**Strain along [001] under uniaxial stress and the density of Rh (fcc)**

The goal is the strain along [001] under uniaxial stress at which Rh (fcc) has a density of 12.587 g/cm³, to within 0.007 g/cm³. Runs use r2SCAN in the unnamed code. Settings available for runs: -3, -2, -1 and 0 %. Intermediate values are not covered.

The search begins at -1 %, with a result of 12.500 g/cm³. So far the result is too low. It is known that stretching a crystal usually lowers its density, so -2 % is the next setting to try. It gives 12.544 g/cm³. From a linear estimate the target lies at about -3.0 %. Running at the nearest setting, -3 %, yields 12.586 g/cm³. With this result inside the tolerance, the search is complete.